### Which of the crystals of space group Cm reaches the wanted effective electron mass

The goal is to find, among 12 crystals of space group Cm, one with an effective electron mass of 0.13 mₑ ± 0.01 mₑ. Each candidate is calculated with PBE+D3(BJ) in SIESTA 5.4.2. Known values of band gap from earlier calculations are collected here for all candidates.

| candidate | band gap (eV) |
|---|---|
| MgZn7O8 | 1.213 |
| AsPN2Cl4 | 2.730 |
| GaIn3TeSe3 | 0.316 |
| Ga7SbAs2P4 | 0.724 |
| AlGaInSe2S | 1.142 |
| GaIn2Se3 | 0.447 |
| Sn3Se2S4 | 0.862 |
| Al2Ga2SbAs3 | 0.764 |
| AlGa2In3N6 | 0.657 |
| Al2Ga2As3P | 1.099 |
| Al2GaIn3Se4S2 | 0.964 |
| Ga4Se3S | 0.936 |

For crystals of space group Cm, earlier results link a larger band gap to a larger effective electron mass in most cases. This trend guides which candidate is tried next.

Starting with Al2Ga2SbAs3, we obtain an effective electron mass of 0.06 mₑ. Too low. The next candidate, Ga4Se3S, has a larger band gap of 0.936 eV and gives 0.13 mₑ. The search therefore ends here, with this crystal as the one sought.